Finding the biaxial strain in the (001) plane at which ZrTiO4 (I-4m2) reaches a given mean nearest-neighbour distance

The task is to determine at which biaxial strain in the (001) plane the mean nearest-neighbour distance of ZrTiO4 (I-4m2) comes to 1.9709 Å within 0.0006 Å. Each run is a rigid-ion Morse calculation in LAMMPS 22 Jul 2025. The setting cannot be varied freely here, because results can be obtained at -1, 0, +1 and +2 % and at no other values.

A first calculation at 0 % yields 1.9748 Å. So far the value is too high. Since stretching a crystal usually moves its atoms apart, the next setting should lie on the side that corrects this, and we therefore try −1 %, which gives 1.9709 Å. Since this is close enough to the target of 1.9709 Å, no further runs are needed.